# The band gap of AlB3N4 (Imm2) as a function of pressure

Goal: a band gap of 2.12 eV for AlB3N4 (Imm2), within 0.02 eV, by choice of pressure. The runs are done with revPBE+D3 in SIESTA. Only the settings 0, 1.5, 3 and 4.5 GPa are available for runs.

At 1.5 GPa, the first calculation yields 2.25 eV. This is too high, and one run does not show which way to go. A second run at 3 GPa gives 2.15 eV. Still on the same side of the target, we go on to 4.5 GPa. This gives 2.06 eV. Between the neighbouring settings 3 GPa and 4.5 GPa the result passes the target of 2.12 eV, yet neither falls within the tolerance. The closer one is 3 GPa, at 2.15 eV. By linear interpolation the target would be reached at about 3.5 GPa.